Finding the strain along [100] under uniaxial stress that gives Mg2ZnCdSe4 (Pm) the volume per atom we want

Our goal here is a volume per atom of 26.12 Å³ for Mg2ZnCdSe4 (Pm), within 0.02 Å³. We vary the strain along [100] under uniaxial stress and calculate each setting with PET-MAD-S 1.6 in UPET. The runs are limited to -2, -1, 0, +1 and +2 %, and nothing in between.

Running first at 0 %, we get 26.01 Å³. Right now we are too low. Here the physics helps: stretching a crystal usually gives it more volume. That points us to +1 %, which gives 26.11 Å³. That is within the tolerance, so we stop here after two runs.